### SiGe2SnO8 (Imm2): the biaxial strain in the (100) plane required for a prescribed minimum direct gap

The aim was to find the biaxial strain in the (100) plane that brings the minimum direct gap of SiGe2SnO8 (Imm2) to 1.0 eV, within a tolerance of 0.1 eV, on the basis of PW91 calculations carried out in SIESTA 5.4.2. Prior to these calculations, all structures were relaxed with PBEsol. Runs can be carried out only at -1.5, 0, +1.5 and +3 %, with no intermediate settings.

A first calculation at 0 % gives a value of 1.6 eV. The result lies above the target. Because the direction of change is not yet known, a second run at -1.5 % was performed, which gives 1.8 eV.

The value moved away from the target. Going in the opposite direction, to +1.5 %, gives 1.3 eV. From a straight line through the last two points, the target should lie at roughly +3.3 %. The run at +3 %, the nearest setting available, yields 1.0 eV. This value is within the tolerance, so the search ends after four runs.